# Search over biaxial strain in the (010) plane for a target density of TiTaSi4 (F222)

The aim was to find the biaxial strain in the (010) plane at which the density of TiTaSi4 (F222) reached 6.87 g/cm³, within 0.02 g/cm³. This was determined by calculations with r2SCAN in VASP. No settings other than -2, -1, 0, +1 and +2 % could be used for the runs.

The initial setting was −1 %, for which 6.76 g/cm³ was obtained. The current value was too low, and because stretching a crystal usually lowers its density, the search turned to the side this implied. At −2 % the result was 6.87 g/cm³. This met the target of 6.87 g/cm³ within the tolerance, and no further runs were made.